The aim is to find the biaxial strain in the (001) plane at which TiH (P4_2/mmc) has a mean nearest-neighbour distance of 1.8566 Å, within 0.0010 Å. Each run is a PBEsol calculation in Quantum ESPRESSO. A run can be set up at -1.5, 0, +1.5 and +3 %, but not at any other setting.

A first run at 0 % gives 1.8493 Å. The current result is too low, and stretching a crystal usually moves its atoms apart. The search therefore continues with +1.5 %, which gives 1.8572 Å. That lies within the tolerance around the target of 1.8566 Å. The search stops here. Interpolated between the runs, 1.8566 Å itself lies at about +1.39 %.